## Finding the share of Ge replaced by Sn that gives GeSb2Te4 (single layer) a target electron affinity

The task is to find the share of Ge replaced by Sn at which GeSb2Te4 (single layer) has an electron affinity of 4.232 eV, to within 0.010 eV. The calculations use PBE in VASP. Our choice is restricted to 0, 33.3, 66.7 and 100 %, because these are the only settings at which a run can be done.

The starting run at 66.7 % comes out at 4.288 eV.
Since the result is too high and one run gives no direction, we add a run at 33.3 %. It gives 4.226 eV.
This is close enough to 4.232 eV, so the search is complete after two runs.
By interpolation, the setting for exactly 4.232 eV is about 36.5 %.